## Target elastic constant C12 in crystals of space group I4/mmm

The task is to find, among 12 crystals of space group I4/mmm, one with an elastic constant C12 of 31.2 GPa, within 4.0 GPa. Candidates are calculated one by one with SevenNet-l3i5 in SevenNet 0.13.0.

For each candidate, the formation energy is known from earlier calculations. The table shows these values.

| candidate | formation energy (eV/atom) |
|---|---|
| Mg5Zn2O7 | −2.304 |
| CoIrRu2 | 0.062 |
| Ni9Sn2Sb | −0.193 |
| Ni4Ir5 | 0.027 |
| Sc2AlN3 | −1.604 |
| Sc4GaN5 | −1.561 |
| Ba5Se4O | −2.057 |
| Sc2InN3 | −1.185 |
| Sc2GaN3 | −1.302 |
| Cd4CCl4 | −0.340 |
| CaAg2P2 | −0.423 |
| NaLi2F3 | −2.848 |

The choice is guided by earlier results. For crystals of space group I4/mmm, a higher formation energy mostly means a higher elastic constant C12. Ni4Ir5 is calculated first and gives 130.6 GPa. Since the result is too high, the next choice is Sc4GaN5, with a lower formation energy of −1.561 eV/atom. The calculation gives 92.8 GPa. Too high. Next comes Mg5Zn2O7, whose formation energy is lower at −2.304 eV/atom. Its result is 70.7 GPa. The result is above the target, so we pick a crystal with a lower formation energy. This is NaLi2F3, with −2.848 eV/atom. It yields 31.6 GPa. This crystal is the one we were looking for. The search ends after four runs.